The question addressed here is the biaxial strain in the (001) plane needed for the in-plane stress of ZnCdC4S4N4 (I-4) to reach -0.41 GPa within 0.04 GPa. It is answered by PBEsol calculations run in VASP 6.6.1. Calculations are available only at -2.4, -1.2, +1.2 and +2.4 %.

At +2.4 %, the starting point, the value is 0.39 GPa.

So far the value is too high. It is known that more stretching needs more tensile stress. The next run accordingly used +1.2 % and obtained 0.21 GPa.

A straight line through the last two runs reaches the target at about -2.9 %. The nearest available setting is -2.4 %, which gives -0.42 GPa.

This meets the target -0.41 GPa within the tolerance, and no further run is needed.

Every run mentioned above appears in the following table, ordered as the runs were carried out.

```json
[
  {"strain (%)": 2.4, "in-plane stress (GPa)": 0.39},
  {"strain (%)": 1.2, "in-plane stress (GPa)": 0.21},
  {"strain (%)": -2.4, "in-plane stress (GPa)": -0.42}
]
```